The biaxial strain in the (100) plane is to be found at which ZnAlGaO4 (Imma) has a mean nearest-neighbour distance of 1.951 Å, within 0.002 Å. Calculations are done with LDA in CP2K. Only the settings 0, +1.5, +3 and +4.5 % can be used for runs.

At 0 %, the first result is 1.919 Å. The value so far is too low. Since stretching a crystal usually moves its atoms apart, +3 % was run next. It gave 1.943 Å.

A straight line through the two latest results meets the target at about +4.0 %. The setting +4.5 % is taken as nearest and gives 1.952 Å. This is within the tolerance of the target, and the search ends.